**Progress on adjusting pressure to bring the volume per atom of HfTi2TaSi8 (Pm) to a target value**

At which pressure does HfTi2TaSi8 (Pm) reach a volume per atom of 14.184 Å³, within 0.040 Å³? We settle this with PET-MAD-S 1.6 calculations done in UPET. The calculations can be done at 0, 2, 4, 6 and 8 GPa and at no other settings.

The search begins at 0 GPa, with a result of 14.731 Å³. Our current value was too high. Physics helps here: pressure lowers the volume per atom. That fixes the side of the next setting, 4 GPa, and the run there gave 14.338 Å³.

The last two runs define a straight line that crosses the target at about 5.6 GPa. At 6 GPa, the closest setting we can use, the result is 14.161 Å³. This lies close enough to the target value of 14.184 Å³, so no further runs are needed.